The aim is to find the strain along [0001] under uniaxial stress at which Cu5AuSn6 (P-3m1) has a volume per atom of 19.015 Å³, within 0.010 Å³. The runs use AM05 in SIESTA 5.4.2. Runs can be made at -1.5, -0.75, 0, +0.75 and +1.5 % only.

At -0.75 %, the first result is 19.090 Å³. So far the value was too high. The search moved to -1.5 % because stretching a crystal usually gives it more volume. This run gave 19.021 Å³. This is close enough to the target. The search took two runs in all.